Finding a target interlayer binding energy among sheets that contain tellurium

This memo tracks a search through 13 sheets that contain tellurium for an interlayer binding energy of 0.30 J/m², within 0.01 J/m². Each candidate is run separately with PBE+D3(BJ) in GPAW.

We already have the layer spacing of every candidate from earlier calculations. The table sums it up.

```
candidate                     form  layer spacing (Å)
ScInTe2S    turned 180°, S over In               9.61
HfTeS        turned 180°, S over S               6.35
Y2Te2Se       parallel, Te over Te              10.66
BiSbTe2S      parallel, Te over Te               9.73
Bi2TeSe2      parallel, Se over Te               9.69
Bi2Te2Se   turned 180°, Te over Bi              10.12
GaInTe2       parallel, Te over Ga               8.52
ScSbTeSe2     parallel, Te over Se              10.39
TiTeSe        parallel, Se over Te               6.92
Bi2Te3     turned 180°, Te over Te              11.33
MnBi2Te4      parallel, Te over Te              14.58
BiAsTeSe2     parallel, Te over Se              10.46
GaTe       turned 180°, Te over Ga               8.37
```

For sheets that contain tellurium, earlier results point to a trend: as the layer spacing goes up, the interlayer binding energy mostly goes down. So a larger layer spacing suggests a lower interlayer binding energy, and we pick accordingly. The first candidate is HfTeS, and its interlayer binding energy comes out at 0.38 J/m². That is too high, so we move to a crystal with a larger layer spacing: GaInTe2, at 8.52 Å. It gives 0.30 J/m². The search is done, since this crystal is the match. Total: two runs.